Which of 10 crystals that contain carbon has a minimum direct gap of 3.67 eV, give or take 0.10 eV? To answer this, we calculate the minimum direct gap of one candidate after another, using BLYP in SIESTA. The structures entering these calculations come from an earlier relaxation with PBEsol.

The mean atomic mass of every candidate is known in advance and is given in the following table.

```
candidate  structure  mean atomic mass (u)
CaH2CS3Cl       C2/m                  23.2
Si4SnC5        I-4m2                  29.1
CaH2CClO3       C2/m                  17.2
HfSi3C4         P3m1                  38.8
SiC              R3m                  20.0
ZrSiC2        P6_3mc                  35.8
Al4C3           R-3m                  20.6
TiSi3C4         P3m1                  22.5
SiC           P6_3mc                  20.0
Si4PbC5        I-4m2                  38.0
```

Since earlier results for crystals that contain carbon show that those with a higher mean atomic mass mostly have a smaller minimum direct gap, we let the mean atomic mass guide our choice.

The first candidate is TiSi3C4, and the calculation gives 1.14 eV.

Because the value is below the target, we look for a lower mean atomic mass and take CaH2CClO3 (17.2 u). Its result is 3.64 eV.

This crystal is therefore the one we were looking for, and the search ends here.